Tuning the lattice parameter c of NiPd3Pt2Ge3 (Pm) by share of Ge replaced by Si

The goal is a lattice parameter c of 6.55 Å for NiPd3Pt2Ge3 (Pm), within 0.01 Å. The setting varied is the share of Ge replaced by Si. Calculations use MACE-MPA-0 in MACE. Calculations are restricted to the settings 0, 33.3, 66.7 and 100 %.

Run one uses 66.7 %. It yields 6.45 Å. The result lies below the target. The direction of change is not yet known. The next run, at 33.3 %, gives 6.50 Å. The last step fell short. The search continues past it, at 0 %. The calculation gives 6.54 Å. The result matches the target of 6.55 Å within the tolerance. No further runs are needed.